The question addressed here is at which biaxial strain in the (100) plane the density of BaSrO4 (Cmmm) reaches 5.45 g/cm³, within 0.01 g/cm³, and calculations with SIESTA 5.4.2 at the PBEsol+D3 level are used to answer it. It should be kept in mind that the available settings are limited to -1, -0.5, 0, +0.5 and +1 %.

A calculation at 0 % provides the starting value of 5.37 g/cm³.

The result so far was too low, and since stretching a crystal usually lowers its density, the next run used -0.5 %, which gave 5.41 g/cm³.

The last two results, joined by a straight line, point to a setting of about -1.00 %. The nearest one, -1 %, gives 5.45 g/cm³.

This value is within the tolerance of the target, so no further runs were needed, and the search was complete after three runs.